We looked for the pressure at which MoSe2 (P6_3/mmc) has a band gap of 1.107 eV, to within 0.010 eV, using evGW0@PBEsol in VASP. The crystal structures had been relaxed with r2SCAN+D3(BJ) before these calculations. Calculations could be set up at 0, 1, 2 and 3 GPa and at no other settings.

The first run, at 0 GPa, gave 1.192 eV. After the first run at the end of the range gave too high a value, the only settings left were on one side of it. We ran 1 GPa next. The result was 1.113 eV. It lay within the tolerance, and the search stopped there.